We want a mean nearest-neighbour distance of 2.4203 Å for ZnHgTeS (R3m), within 0.0050 Å. The setting to change is the pressure. All runs are PBE calculations in VASP. Only a fixed set of settings can be used. These are 0, 2, 4, 6 and 8 GPa.

We start at 0 GPa. The result is 2.4928 Å. So far the result is too high. Because pressure usually brings the atoms closer together, the next setting is 2 GPa. It gives 2.4639 Å. The last step went the right way, but not far enough. So we go on to 6 GPa. It gives 2.4175 Å. This is close enough to 2.4203 Å. The search ends after three runs. To hit 2.4203 Å exactly, the setting would be about 5.76 GPa, interpolated between the runs.